Matching a wanted substitution energy within point defects in crystals that contain calcium

Among 12 point defects in crystals that contain calcium, we look for one with a substitution energy of 2.3 eV, within 0.2 eV. Each candidate is calculated in turn with PBE in Quantum ESPRESSO. Earlier calculations give the change in volume per atom of each candidate:

| candidate | crystal structure | defect | change in volume (%) |
|---|---|---|---|
| CaSnO3 | cubic perovskite | Sr-doped, cell of 40 atoms | 0.4 |
| Ca3PbF8 | Cmmm | O-doped, cell of 24 atoms | -0.7 |
| CaMgF4 | Cmmm | Sb-doped, cell of 24 atoms | 6.2 |
| CaLi4CdGe2 | R-3m | In-doped, cell of 32 atoms | -1.5 |
| Na2CaOF2 | P4/mmm | Cd-doped, cell of 24 atoms | 1.3 |
| Ca2NCl | P-3m1 | C-doped, cell of 36 atoms | 1.2 |
| CaPd2Ge2 | I4/mmm | As-doped, cell of 25 atoms | 0.0 |
| CaAlF5 | C2/c | Pb-doped, cell of 28 atoms | 7.3 |
| Ca4InBi | P4mm | Na-doped, cell of 24 atoms | 0.2 |
| CaAg | Cmcm | Cu-doped, cell of 24 atoms | -1.1 |
| CaMn2Sb2 | P-3m1 | Bi-doped, cell of 30 atoms | 0.5 |
| CaIn2 | P6_3/mmc | La-doped, cell of 36 atoms | 0.4 |

For point defects in crystals that contain calcium, previous calculations show a trend: the change in volume per atom and the substitution energy mostly rise together. A larger change in volume per atom therefore suggests a higher substitution energy.

1. Starting with Na-doped Ca4InBi, we obtain a substitution energy of 0.6 eV.
2. This is too low, so a crystal with a larger change in volume per atom is next: Cd-doped Na2CaOF2, with 1.3 %. It gives 2.3 eV.

That settles the search: this crystal is the one wanted.